The study seeks the share of Sc replaced by Al at which YSc5N6 (P2/m) has a maximum zone-centre vibration frequency of 809.92 cm⁻¹, within 7.00 cm⁻¹. We run PET-MAD-S 1.6 in UPET to find it. Runs are available at 0, 40, 60 and 80 % and at no other setting.

Our first run uses 60 % and returns 756.36 cm⁻¹.

The result is too low. One point does not fix the direction, so we test 80 %, which yields 806.78 cm⁻¹. This falls inside the tolerance, and no further run is needed.